**Finding the biaxial strain in the (0001) plane that gives LiNbO3 (R3c) a target effective hole mass**

The goal is the biaxial strain in the (0001) plane that brings the effective hole mass of LiNbO3 (R3c) to 1.959 mₑ, within 0.020 mₑ. We calculate with PBE in Quantum ESPRESSO. A run is possible at -1.5, -0.75, 0, +0.75 and +1.5 %, and at no setting in between or beyond.

At 0 %, the first calculation yields 2.036 mₑ. Too high, but one run leaves the direction unknown. We therefore run at -1.5 %, which yields 1.870 mₑ.

A straight line through the two latest runs hits the target at roughly -0.70 %. At -0.75 %, the nearest available setting, the result is 1.952 mₑ. The target, 1.959 mₑ, is reached within the tolerance, and the search stops.